Screening crystals of space group I-42d for a target minimum direct gap

Target: a minimum direct gap of 2.001 eV, within 0.100 eV, among 9 crystals of space group I-42d. Candidates are calculated sequentially with HSE06 in VASP 6.6.1. These calculations start from structures that had already been relaxed with r2SCAN.

The table below gives the known mean atomic mass of every candidate.

| candidate | mean atomic mass (u) |
|---|---|
| MgSiP2 | 28.6 |
| MgSiN2 | 20.1 |
| SnSe2 | 92.2 |
| MgSiAs2 | 50.6 |
| ZnSnSb2 | 106.9 |
| CdSiAs2 | 72.6 |
| LiInS2 | 46.5 |
| ZnGeP2 | 50.0 |
| NaBO2 | 16.4 |

For crystals of space group I-42d, earlier calculations indicate that a smaller minimum direct gap mostly accompanies a higher mean atomic mass. The candidates are ranked accordingly.

The first candidate is CdSiAs2, with a calculated minimum direct gap of 1.444 eV. The last result is short of the target, so the search moves to MgSiAs2, which has a lower mean atomic mass (50.6 u). It returns 1.842 eV. A linear estimate from the last two results suggests a mean atomic mass of roughly 41.8 u. The nearest remaining candidate is LiInS2, at 46.5 u, which yields 3.312 eV. As the value exceeds the target, a crystal with a higher mean atomic mass is chosen next. This is ZnGeP2, at 50.0 u, and the result is 2.066 eV. With this result inside the tolerance, the crystal sought has been found.